Here the question is at which pressure the volume per atom of Mg2SeS (P3m1) comes to 24.29 Å³ (within 0.10 Å³). Calculations with BLYP in SIESTA 5.4.2 provide the answer. Runs are available at 0, 2, 4 and 6 GPa and at no other settings.

Beginning at 0 GPa, we find 26.15 Å³.

The value so far is too high. Since pressure lowers the volume per atom, the next run moved to 4 GPa, which gave 24.23 Å³. This is close enough to 24.29 Å³ to satisfy the tolerance, and the search stops at this point.